Here we're looking for the biaxial strain in the (0001) plane that gives SiO2 (P3_121) a minimum direct gap of 7.798 eV, within 0.010 eV. The calculations are done with HSE06@PBE in GPAW 26.7.0. The structures themselves were relaxed beforehand with PBE. The runs are limited to 0, +1.5, +3 and +4.5 %, with nothing in between.

The first run, at 0 %, gives 7.834 eV. Too high on the first try, and that was at the end of the range, so there is nothing further in that direction. We go to +1.5 %, which comes out at 7.768 eV. At this point there's nothing left to try: 0 % and +1.5 % are neighbours, 7.798 eV lies between their results, and both are outside the tolerance. The nearer one is +1.5 %, giving 7.768 eV. A linear estimate places the target at about +0.8 %.